## Searching films that contain tellurium for a target ionisation energy

To determine which of 11 films that contain tellurium has an ionisation energy of 5.19 eV (tolerance 0.04 eV), successive WC calculations were performed in GPAW 26.7.0, one candidate at a time. The geometries were taken from earlier relaxations performed with PBE.

The table below gives the band gap of every candidate as known from previous calculations.

<table>
<tr><th>candidate</th><th>crystal structure</th><th>film</th><th>band gap (eV)</th></tr>
<tr><td>InTe(100)</td><td>I4/mcm</td><td>12.9 Å</td><td>0.325</td></tr>
<tr><td>BiSbTe2Se(010)</td><td>Cm</td><td>8.5 Å</td><td>0.899</td></tr>
<tr><td>GaAuTeS(11-20)</td><td>R3m</td><td>8.5 Å</td><td>1.107</td></tr>
<tr><td>Ge2Sb2Te5(010)</td><td>Cm</td><td>12.2 Å</td><td>0.543</td></tr>
<tr><td>TeO2(010)</td><td>P2_12_12_1</td><td>10.2 Å</td><td>2.862</td></tr>
<tr><td>ZnTe(110)</td><td>zinc blende</td><td>10.9 Å</td><td>1.599</td></tr>
<tr><td>Pb2TeS(11-20)</td><td>R-3m</td><td>8.9 Å</td><td>1.169</td></tr>
<tr><td>CdTe(10-10)</td><td>wurtzite</td><td>8.1 Å</td><td>1.329</td></tr>
<tr><td>GeSn2Te2Se(11-20)</td><td>P3m1</td><td>8.7 Å</td><td>0.775</td></tr>
<tr><td>MgZn2CdTe4(010)</td><td>Cm</td><td>9.0 Å</td><td>1.766</td></tr>
<tr><td>Tl6TeO6(0001)</td><td>R-3</td><td>11.2 Å</td><td>1.699</td></tr>
</table>

In previous work on films that contain tellurium, crystals with a larger band gap were found for the most part to have a higher ionisation energy. This observation informed the order in which candidates were examined.

Pb2TeS(11-20) was calculated first, with an ionisation energy of 4.80 eV. With the result below the target, the search moved to MgZn2CdTe4(010), whose band gap is larger at 1.766 eV, and obtained 5.44 eV. Joining the last two results by a straight line gives a band gap of approximately 1.533 eV for the target. The candidate nearest to this, ZnTe(110) (1.599 eV), returned 5.21 eV. As the value lies within the tolerance, this is the crystal sought, found after three runs.